Screening oxygen-doped crystals that contain nitrogen for a target maximum gap near the Fermi level

We search 12 oxygen-doped crystals that contain nitrogen for a maximum gap near the Fermi level of 4.7 eV, within 0.1 eV. One candidate is calculated at a time, with r2SCAN in the unnamed code. Earlier calculations provide the distance to the site's neighbours for all candidates, as listed here.

```
candidate   crystal structure                     defect  mean distance to neighbours (Å)
Sc4In3N7                 C2/m  O-doped, cell of 28 atoms                           2.3349
Sc2AlN3                P4/mmm  O-doped, cell of 48 atoms                           2.2395
Al2Ga3InN6                 Cm  O-doped, cell of 36 atoms                           1.9935
AlGa4InN6                  Cm  O-doped, cell of 36 atoms                           2.0297
Sc2GaIn2N5                R3m  O-doped, cell of 40 atoms                           2.3143
Si2GeN4                  Imma  O-doped, cell of 28 atoms                           2.0189
GaAlN2                   P3m1  O-doped, cell of 48 atoms                           1.9687
MgGeN2                   R-3m  O-doped, cell of 28 atoms                           2.1712
Sc7AlN8                  C2/m  O-doped, cell of 32 atoms                           2.2691
Si3N4                  P6_3/m  O-doped, cell of 42 atoms                           1.7982
GaN               zinc blende  O-doped, cell of 32 atoms                           2.0267
AlGa3P2N2                  Cm  O-doped, cell of 32 atoms                           2.1148
```

In earlier results for oxygen-doped crystals that contain nitrogen, the distance to the site's neighbours and the maximum gap near the Fermi level mostly move in opposite directions. A larger distance to the site's neighbours points to a smaller maximum gap near the Fermi level. This guides the search. The search begins with O-doped Sc2AlN3, which gives 0.7 eV. This is too low. So a crystal with a smaller distance to the site's neighbours is next: O-doped GaAlN2, with 1.9687 Å. It gives 2.9 eV. This falls short. The next candidate, O-doped Si3N4, has a smaller distance to the site's neighbours of 1.7982 Å. Its result is 4.7 eV. The search is complete. This is the crystal it was looking for.